Finding the pressure at which CuI (zinc blende) reaches a given volume per atom

Here it is shown how the pressure can be found at which the volume per atom of CuI (zinc blende) equals 25.705 Å³ to within 0.050 Å³. Each run is a calculation with PBEsol in VASP. The choice of settings is limited, since a run can be set up only at 0, 0.5, 1 and 2 GPa.

The search is started at 0 GPa, where 26.236 Å³ is obtained.

A value that is too high has been obtained. As pressure lowers the volume per atom, the next run is made at 1 GPa. This run yields 25.736 Å³.

The difference from the target, 25.705 Å³, is now within the tolerance, so the search can be ended.